Which of the crystals of space group Cc has the wanted minimum direct gap

The target is a minimum direct gap of 4.47 eV, with a tolerance of 0.20 eV. The candidates are 8 crystals of space group Cc. The minimum direct gap comes from r2SCAN calculations in GPAW, one crystal at a time. Earlier calculations provide these values of the mean nearest-neighbour distance:

<table>
<tr><th>candidate</th><th>mean nearest-neighbour distance (Å)</th></tr>
<tr><td>GeO2</td><td>1.749</td></tr>
<tr><td>SiO2</td><td>1.617</td></tr>
<tr><td>SnSeS</td><td>2.455</td></tr>
<tr><td>SnO2</td><td>1.928</td></tr>
<tr><td>InCuSeS</td><td>2.384</td></tr>
<tr><td>BaPCl</td><td>2.573</td></tr>
<tr><td>Si3GeC2</td><td>1.983</td></tr>
<tr><td>LiAsSe2</td><td>2.479</td></tr>
</table>

Earlier results for crystals of space group Cc show that a larger mean nearest-neighbour distance mostly goes with a smaller minimum direct gap. This guides the choice of candidates. Starting with LiAsSe2 gives 0.99 eV. Too low. GeO2 is chosen next for its smaller mean nearest-neighbour distance of 1.749 Å. The result is 4.17 eV. The last two points, joined by a straight line, reach the target near a mean nearest-neighbour distance of 1.680 Å. SiO2 is the nearest candidate left (1.617 Å). It gives 6.37 eV. This search ends with no crystal found. It used three runs. The wanted mean nearest-neighbour distance is expected between 1.617 Å and 1.749 Å, based on the results and the search rule. The candidates not yet computed all fall outside that range. The best result is 4.17 eV, obtained for GeO2.